The target is an ionisation energy of 4.45 eV, with a tolerance of 0.06 eV, among 8 films that contain zinc. Each candidate is calculated separately with vdW-DF-cx in SIESTA. Before these calculations, the structures had been relaxed with PBEsol. Earlier calculations give the band gap for every candidate, listed below.

```
candidate         crystal structure    film  band gap (eV)
Zn4CdSe5(100)                 I-4m2   8.1 Å           1.96
Zn3Hg2SeS4(010)                Imm2   7.9 Å           1.22
ZnGeN2(010)                  Pna2_1  12.8 Å           1.74
MgZn2CdS4(11-20)                R3m   9.8 Å           2.53
NaZnAs(100)                  P4/nmm   4.1 Å           0.69
MgZnO2(010)                    C2/m   7.5 Å           0.95
MgZnSe2(10-10)               P6_3mc   7.1 Å           1.79
MgZn3O4(010)                     Cm   8.1 Å           1.88
```

For films that contain zinc, earlier results link a larger band gap to a higher ionisation energy in most cases. This is used to pick the next candidate. The first candidate is MgZn2CdS4(11-20), with an ionisation energy of 5.92 eV. Too high. The next candidate is ZnGeN2(010), whose band gap is smaller at 1.74 eV, and it gives 5.92 eV. That is too high, so the next pick has a smaller band gap: MgZnO2(010), with 0.95 eV. It gives 4.44 eV. After three runs, the target is met by MgZnO2(010) with 4.44 eV.